### Pressure as a handle on the volume per atom of ZnGaTlO4 (R3m)

In this exercise, the pressure is varied until the volume per atom of ZnGaTlO4 (R3m) lies within 0.020 Å³ of 12.048 Å³. The volume per atom is calculated with WC in SIESTA 5.4.2. Keep in mind that calculations are possible at 0, 1.5, 3 and 4.5 GPa only.

At 0 GPa, the first run gives 12.400 Å³. So far the result is too high, and it is known that pressure lowers the volume per atom. The search therefore continues with 1.5 GPa and obtains 12.279 Å³. Next, a linear estimate from the last two runs gives about 4.4 GPa, so the run is made at 4.5 GPa. It gives 12.061 Å³. That is close enough to 12.048 Å³ to lie within the tolerance, so the search stops after three runs.